**Selecting crystals that contain antimony by their band gap: a worked example**

This search goes through 14 crystals that contain antimony to find one with a band gap of 4.99 eV, within 0.20 eV. Candidates are calculated one by one with PBE0@PBE, using GPAW 26.7.0. Before these calculations, the structures had been relaxed with PBE, which is a different method. The following table shows each candidate with its known mean atomic mass.

| candidate | mean atomic mass (u) |
|---|---|
| Sb2Te2Se (Cm) | 116 |
| TaSbO5 (Amm2) | 55 |
| Al2GaInSb4 (P-4m2) | 91 |
| BaMg2Sb2 (P-3m1) | 86 |
| Al4SbAs3 (P-43m) | 57 |
| Al2SbP (R3m) | 52 |
| BaSb2O6 (P-31m) | 53 |
| Na2SbH2Br (Pm) | 42 |
| BiSb (R3m) | 165 |
| Li3Zn2SbO6 (C2/m) | 31 |
| Al5GaSb2As4 (P1) | 62 |
| K2AgSbCl6 (Fm-3m) | 52 |
| KSbO3 (R-3) | 42 |
| BiSbO4 (Cmmm) | 66 |

Earlier results for crystals that contain antimony show that those with a higher mean atomic mass mostly have a smaller band gap. This rule guides the choice of the next candidate.

We start with TaSbO5, which gives 3.40 eV. The value is short of the target, so a crystal with a lower mean atomic mass comes next. For Li3Zn2SbO6, with 31 u, the result is 5.01 eV. This matches the target of 4.99 eV within the tolerance, so this crystal is the one we are looking for.